## Matching a target transverse speed of sound within a set of crystals of space group P4/mmm

Which of 8 crystals of space group P4/mmm has a transverse speed of sound of 1.50 km/s, to within 0.10 km/s? To answer this, candidates are calculated one after another with PET-OMAD-S in UPET.

Earlier calculations provide the mean nearest-neighbour distance for every candidate, as given in the following table.

| candidate | mean nearest-neighbour distance (Å) |
|---|---|
| NaAgCl2 | 2.740 |
| CsBi | 3.528 |
| WSO2 | 2.009 |
| Ti2TaRu3 | 2.656 |
| K2PtBr4 | 2.703 |
| Ba2TeSe | 3.384 |
| Zn4InAs3 | 2.625 |
| BaSrZr2O6 | 2.241 |

Since earlier results for crystals of space group P4/mmm show a lower transverse speed of sound mostly where the mean nearest-neighbour distance is larger, the candidates are chosen with this in view.

The search begins with NaAgCl2, which gives 1.84 km/s.

Since the result is too high, the search moves to a larger mean nearest-neighbour distance. The candidate Ba2TeSe, whose mean nearest-neighbour distance is 3.384 Å, gives 1.87 km/s.

For Ba2TeSe the result departs from the target rather than approaching it. The mean nearest-neighbour distance therefore cannot be the sole guide, and further candidates are examined. Since the result is too high, the search moves to a larger mean nearest-neighbour distance. The candidate CsBi, whose mean nearest-neighbour distance is 3.528 Å, gives 1.56 km/s.

This result matches the target within the tolerance, so the crystal is the one being looked for. The search required three runs.